Which of 10 crystals that contain zinc has a longitudinal speed of sound of 3.444 km/s, to within 0.100 km/s? We calculate the longitudinal speed of sound for one candidate at a time, using MACE-MPA-0+D3(BJ) in MACE. Before we begin, it helps to look at the mean nearest-neighbour distance of each candidate, known from earlier calculations.

```
candidate,structure,mean nearest-neighbour distance (Å)
Zn2Cd2Te3Se,Fmm2,2.597
ZnCdSiO4,Pmma,1.878
ScZnAlO4,R3m,1.969
Mg3Zn4CdO8,P3m1,1.987
ZnSiO3,Amm2,1.712
Zn4SiGeO8,I-4,1.787
MgZn3Si2Ge2O12,P1,1.756
Mg2ZnCd2S5,Imm2,2.431
Cs2ZnS2O6,R-3m,1.897
Mg2Zn5CdO8,Pm,1.990
```

A helpful pattern from earlier results on crystals that contain zinc is that a larger mean nearest-neighbour distance usually comes with a lower longitudinal speed of sound. We follow it when choosing.

Our first calculation is for ZnCdSiO4, and it gives 6.426 km/s.

That is too high, so we pick a crystal with a larger mean nearest-neighbour distance: Zn2Cd2Te3Se, whose mean nearest-neighbour distance is 2.597 Å. It gives 3.492 km/s.

This lies within the tolerance, so we have found our crystal after two runs.